## A step-by-step screen of phosphorus-doped crystals that contain nitrogen for a wanted gap between filled and empty levels

Our question is which of 9 phosphorus-doped crystals that contain nitrogen has a gap between filled and empty levels of 1.87 eV, allowing a tolerance of 0.07 eV. We calculate the gap between filled and empty levels with PBE in VASP, one candidate after another. The distance to the site's neighbours of each candidate is already known from earlier calculations, and the table below lists it.

| candidate | crystal structure | defect | mean distance to neighbours (Å) |
|---|---|---|---|
| Al2Ga3InN6 | Cm | P-doped, cell of 24 atoms | 2.2840 |
| YN | rock salt | P-doped, cell of 32 atoms | 2.6153 |
| Ta3Al3N8 | R-3m | P-doped, cell of 28 atoms | 2.3150 |
| TaNO | P2_1/c | P-doped, cell of 24 atoms | 2.4475 |
| Na2LiC3N3O3 | Cm | P-doped, cell of 36 atoms | 1.6045 |
| Ga2AsN | P3m1 | P-doped, cell of 32 atoms | 2.3123 |
| Ga2InN3 | P3m1 | P-doped, cell of 36 atoms | 2.2840 |
| NiN2O6 | Pa-3 | P-doped, cell of 36 atoms | 1.4862 |
| AlGa2N3 | P3m1 | P-doped, cell of 36 atoms | 2.2510 |

Earlier work on phosphorus-doped crystals that contain nitrogen shows a trend that helps here, since a larger distance to the site's neighbours tends to come with a smaller gap between filled and empty levels. Following this trend, we can pick the next candidate more sensibly.

1. We begin with P-doped YN, whose gap between filled and empty levels comes out as 0.05 eV.
2. The result is too low. Following our rule, we turn to P-doped AlGa2N3, which has a smaller distance to the site's neighbours of 2.2510 Å, and obtain 1.85 eV.

That is close enough to 1.87 eV, which makes this crystal the one we wanted. We needed two runs to find it.